Target: a bulk modulus of 172.1 GPa, within 0.9 GPa. The candidates are 8 crystals of space group P3m1. We run EAM calculations in LAMMPS, one crystal after another.

For each candidate, the mean nearest-neighbour distance is known from earlier calculations. The table lists these values.

| candidate | mean nearest-neighbour distance (Å) |
|---|---|
| Fe3Co10Pt | 2.498 |
| Fe2PdPt | 2.555 |
| CoCuAg | 2.584 |
| FeNiPt | 2.514 |
| Fe2Co3Ni | 2.510 |
| Co6Ni5Cu | 2.500 |
| Co3Ni2Pd5 | 2.578 |
| Co3NiPt | 2.372 |

The choice is guided by earlier results for crystals of space group P3m1. They show that a larger mean nearest-neighbour distance mostly comes with a lower bulk modulus.

We start with Fe2Co3Ni. The result is 150.1 GPa. Since the value is too low, we look for a smaller mean nearest-neighbour distance. Co3NiPt has 2.372 Å. It gives 181.3 GPa. Too high. We move to a larger mean nearest-neighbour distance and try Fe3Co10Pt (2.498 Å). The result is 172.3 GPa. The result is close enough to the target. So this crystal is the one we wanted.